## Finding the biaxial strain in the (10-10) plane that gives ScB2 (P6/mmm) a chosen volume per atom

The task: find the biaxial strain in the (10-10) plane at which ScB2 (P6/mmm) has a volume per atom of 10.300 Å³, give or take 0.020 Å³. Calculations with CHGNet 0.3.0, run in the chgnet package, will answer it. Keep in mind that runs can only be done at the following settings: -1.6, -0.8, 0, +0.8 and +1.6 %.

As a first run, we take +0.8 %. This gives 10.194 Å³. So far the value is too low. Since stretching a crystal usually gives it more volume, the next setting should lie on the side this points to, so we try +1.6 %. It gives 10.290 Å³. Since this lies within the tolerance, no further runs are needed.